### Finding the strain along [1-100] under uniaxial stress that gives TiB2 (P6/mmm) a target density

We want the density of TiB2 (P6/mmm) to come to 4.436 g/cm³, give or take 0.008 g/cm³, and we look for the strain along [1-100] under uniaxial stress that does this. Each run is an r2SCAN calculation in the unnamed code. The available settings are -2.4, -1.2, 0, +1.2 and +2.4 %, and no others can be used for a run.

At 0 %, the starting point, the result is 4.519 g/cm³. The current value is too high, and since stretching a crystal usually lowers its density, we choose +1.2 % for the next run. It yields 4.480 g/cm³. A linear estimate from the last two runs puts the target near +2.6 %. We run at +2.4 %, the closest available setting, and get 4.440 g/cm³. Since this lies within the tolerance, we stop here.

Here are the runs from this section once more, in the order in which they were done.

```
strain (%)	density (g/cm³)
0	4.519
1.2	4.480
2.4	4.440
```